The biaxial strain in the (001) plane is sought at which the density of FeNiN (P4/mmm) comes to 7.25 g/cm³, to within 0.01 g/cm³. Runs use PET-OMat-S with UPET 0.3.1. The answer is limited to the computed settings, which are 0, +0.5, +1 and +1.5 %.

The first run, at 0 %, gives 7.37 g/cm³. The current result is too high, and stretching a crystal usually lowers its density. The search therefore moves to +0.5 %. This gives 7.31 g/cm³.

The last two results, joined by a straight line, point to about +1.00 %. At +1 %, the nearest setting, the result is 7.25 g/cm³. This is within the tolerance of the target, and the search ends after three runs.